This search goes through 10 films that contain vanadium looking for a density of states near the Fermi level of 0.73 states/eV per atom, within 0.02 states/eV per atom. We run PBE in GPAW on one candidate at a time. Earlier calculations already give the mean nearest-neighbour distance of each candidate, listed below.

| candidate | crystal structure | film | mean nearest-neighbour distance (Å) |
|---|---|---|---|
| Ta2VSi6(001) | C222 | 13.0 Å | 2.5467 |
| VS(100) | Pnma | 11.7 Å | 2.3216 |
| VO2(100) | – | 9 Å, O at the surface | 1.8465 |
| VCo2NiSi2(100) | Pmn2_1 | 7.3 Å | 2.2570 |
| TiVSi4(010) | P2_1/m | 3.6 Å | 2.4407 |
| Ta2V3Si(10-10) | P6_3/mmc | 12.8 Å | 2.5549 |
| VMnBi2(11-20) | P-3m1 | 8.4 Å | 2.7814 |
| VCoSi(100) | Pnma | 11.9 Å | 2.3376 |
| V3Mo2B10(11-20) | – | 8 Å, Mo at the surface | 1.8959 |
| VW2Si2Ge(110) | – | 9 Å, V at the surface | 2.5749 |

For films that contain vanadium, past results suggest that a higher density of states near the Fermi level usually comes with a larger mean nearest-neighbour distance. We pick candidates with that in mind. Starting with VCoSi(100), we get a density of states near the Fermi level of 0.78 states/eV per atom. The value is too high, so we went for VS(100), which has a smaller mean nearest-neighbour distance of 2.3216 Å. It gives 0.87 states/eV per atom. For VS(100) the result moved away from the target, which shows that the mean nearest-neighbour distance alone does not settle it. The search continues. To bring the value down to the target, we chose a crystal with a smaller mean nearest-neighbour distance, namely VCo2NiSi2(100) at 2.2570 Å. The result is 0.72 states/eV per atom. This is the one we were looking for, found after three runs.